Finding the share of Pt replaced by Ni that gives AuPdPt2 (Pmm2) a target maximum atomic spin moment

At which share of Pt replaced by Ni does the maximum atomic spin moment of AuPdPt2 (Pmm2) come to 0.87 μB, within 0.01 μB? This is determined here with PBE calculations carried out in GPAW. The calculations are possible at the settings 25, 50, 75 and 100 % and at no others.

The search begins at 100 %, where the result is 0.74 μB. With the first run at an extreme setting and its value too low, all remaining choices lay on one side. Of these, 50 % was taken next. Its result was 0.82 μB. A linear estimate from the last two points puts the target at roughly 19 %. The next run is therefore made at 25 %, the nearest available setting, and gives 0.87 μB. This result lies close enough to the target, so no further runs are needed.